## Search over biaxial strain in the (001) plane for a chosen density of Zn2SeS (P-4m2)

The question is at which biaxial strain in the (001) plane the density of Zn2SeS (P-4m2) reaches 4.731 g/cm³, within 0.005 g/cm³. This is answered by calculations with PBE+D3(BJ) in GPAW. It should be kept in mind that calculations are possible at -1, 0, +1 and +2 % and at no other settings.

The first run, at -1 %, gives 4.836 g/cm³. The value so far is too high. Since stretching a crystal usually lowers its density, the next run uses +1 %, which gives 4.762 g/cm³. A straight line through the last two runs reaches the target at about +1.8 %. The nearest available setting is +2 %, which gives 4.730 g/cm³. That lies within the tolerance, and no further runs were needed.